## Picking one of the crystals that contain silicon by its band gap

Here is our question. Which of 11 crystals that contain silicon has a band gap of 5.66 eV, within 0.20 eV? We calculate the band gap for one candidate at a time, using PBE in ABINIT. The table below lists the mean atomic mass of every candidate. These values are already known.

```
candidate,mean atomic mass (u)
HfSiO4 (Cmmm),45.1
Si5PbC6 (P3m1),35.0
CoNi2IrSi4 (P2_1/m),60.1
SiO2 (Pna2_1),20.0
Sc2Si2O7 (C2/m),23.5
BaSi2 (P4_332),64.5
Ti4Si3Ge (Pmmm),43.5
SiGeSn2O8 (I-4),38.8
WSi (WC type),106.0
ZrTiSiSnO8 (I-4m2),34.5
Si4Ge (Imma),37.0
```

We can use earlier results for crystals that contain silicon. In these, a higher mean atomic mass usually comes with a smaller band gap. So the mean atomic mass helps us choose.

The search starts at ZrTiSiSnO8. There the band gap is 2.45 eV. This falls short of the target. Next we look for a lower mean atomic mass. We take SiO2, whose mean atomic mass is 20.0 u. It yields 5.65 eV. This is the crystal we were looking for. The search stops here.